Adjusting the share of Si replaced by Ga to obtain the required lattice parameter c in SiGe (wurtzite)

The question addressed here is which share of Si replaced by Ga gives SiGe (wurtzite) a lattice parameter c of 6.607 Å, to within 0.007 Å. Runs are carried out with PET-MAD-S 1.6 in UPET 0.3.1. The available runs are restricted to 0, 5.56, 12.5 and 25 %.

Starting at 5.56 % yields 6.491 Å. Since the result falls short of the target and one run alone cannot indicate the direction, a second run at 25 % is made. This gives 6.611 Å.

That lies within tolerance of the target of 6.607 Å, and the search stops after two runs. An interpolation between runs places the exact value of 6.607 Å at around 24.35 %.